Screening crystals that contain scandium by formation energy

Goal: a formation energy of -2.53 eV/atom, within 0.09 eV/atom, among 17 crystals that contain scandium. Candidates are calculated singly with revPBE in GPAW. For all candidates, the mean atomic mass is known in advance:

```
candidate  structure  mean atomic mass (u)
ScAl2GaO6         R3                 26.46
Sc2PI3        P4/mmm                 83.60
ScAlAsP         Pmm2                 44.46
ScAuC         P6_3mc                 84.65
ScP2          P6/mmm                 35.63
ScInO3           R3c                 41.55
Sc2PBr3       P4/mmm                 60.10
Sc2PCl3       P4/mmm                 37.87
ScSb       rock salt                 83.36
ScAlGa2O6         R3                 30.74
ScAlO3           R3c                 23.99
ScB2          P6/mmm                 22.19
ScBi       rock salt                126.97
ScGaAu        P6_3mc                103.88
ScAl2InO6         R3                 30.97
ScAlCu2O4      P-3m1                 32.88
ScAlGaN3        Imm2                 30.61
```

Earlier results for crystals that contain scandium show that those with a higher mean atomic mass mostly have a higher formation energy. This guides the choice of the next candidate. For the first candidate, Sc2PCl3, the result is -1.54 eV/atom. The value exceeds the target. A crystal with a lower mean atomic mass is next, ScAlO3 with 23.99 u, and it gives -3.03 eV/atom. A straight line through the last two results puts the target at a mean atomic mass of about 28.65 u. Of the remaining candidates, ScAlGaN3 comes nearest, at 30.61 u, and gives -0.81 eV/atom. The linear estimate from the last two results places the target near a mean atomic mass of 25.48 u. The closest candidate left is ScAl2GaO6 (26.46 u), which yields -2.61 eV/atom. Its value matches the target of -2.53 eV/atom within the tolerance, so this is the crystal we were looking for.